Thickness of a film with (010) faces as a control on the mean nearest-neighbour distance of VWSi4 (Cmmm)

Using PBEsol in GPAW, we look for the thickness of a film with (010) faces that brings the mean nearest-neighbour distance of VWSi4 (Cmmm) to 2.47 Å, allowing a tolerance of 0.01 Å. No settings other than 3.9, 7.8, 11.7 and 15.6 Å were considered in the runs.

The first run, at 11.7 Å, gives 2.52 Å. As the result is too high and the direction of change is not yet known, a second calculation at 15.6 Å follows, giving 2.53 Å. Since the value moved in the wrong direction, we turn to 7.8 Å, on the opposite side, which gives 2.51 Å. The direction was correct, though the step was not large enough. At 3.9 Å, further on, the value is 2.47 Å. The value falls within the tolerance, and the search stops here, having used four runs.